# Search among crystals that contain molybdenum for a specified bulk modulus

Among 13 crystals that contain molybdenum, a crystal with a bulk modulus of 263.90 GPa ± 4.00 GPa is sought. Candidates are calculated one after another using UPET at the PET-MAD-S 1.6 level. For each candidate, the formation energy has been obtained in earlier calculations. These values are listed here.

| candidate | formation energy (eV/atom) |
|---|---|
| Ti4Ta2WMoSi8 (Amm2) | -0.330 |
| W3MoSi7Ge (Cm) | -0.291 |
| WMoB8 (C2/m) | -0.189 |
| Mo4Ge3Sn (R3m) | 0.357 |
| HfTaW2Mo2 (Imm2) | -0.087 |
| TaWMo4 (Cmme) | -0.035 |
| Nb2WMo2 (C2/m) | -0.042 |
| AlIrMo6 (P-4m2) | -0.183 |
| TaWMoP3 (P3m1) | -0.683 |
| TiNb2MoN4 (P-6m2) | -1.146 |
| TiW2MoSi5 (Cm) | -0.313 |
| La2VMoN4 (P-6m2) | -0.963 |
| Nb2Mo3N5 (P-6m2) | -0.789 |

Among crystals that contain molybdenum, a higher formation energy has mostly been found together with a lower bulk modulus in earlier results, and the search is guided accordingly.

The search begins with Ti4Ta2WMoSi8, giving 159.41 GPa. As the last result is too low, TiNb2MoN4, with a lower formation energy (-1.146 eV/atom), was calculated next and gave 262.84 GPa. The result lies within the tolerance, and the crystal is taken as the one that was looked for.